Problem: find the biaxial strain in the (100) plane for which the mean nearest-neighbour distance of TiTaV2C4 (P2/c) equals 2.095 Å within a tolerance of 0.001 Å. Calculations use PBE in the unnamed code. Consider only -1.5, -0.75, 0, +0.75 and +1.5 %, since runs at any other setting are not possible here.

We begin at 0 % and obtain 2.110 Å. With the value too high, the next setting is chosen on the side indicated by the fact that stretching a crystal usually moves its atoms apart. This is -1.5 %, and the result is 2.095 Å. This meets the target: at -1.5 % the value is 2.095 Å. The search took two runs.